For ZnS (zinc blende), we look for the share of Zn replaced by Cd that brings the transverse speed of sound to 2.027 km/s, allowing a tolerance of 0.030 km/s. Each run is a PBE calculation in VASP. Calculations can be run only at the settings 0, 25, 50, 75 and 100 %.

The first run, at 75 %, gives 2.119 km/s. That lies above the target. To see which direction helps, we add a run at 50 %, and obtain 2.336 km/s. The direction was wrong, so we go to the other side, to 100 %. There the value is 1.945 km/s. No available setting meets the target of 2.027 km/s. It lies between the results for the neighbouring settings 75 % and 100 %, yet both miss it by more than the tolerance. The best we can offer is 100 %, which gives 1.945 km/s, and a linear interpolation puts the target at roughly 88 %.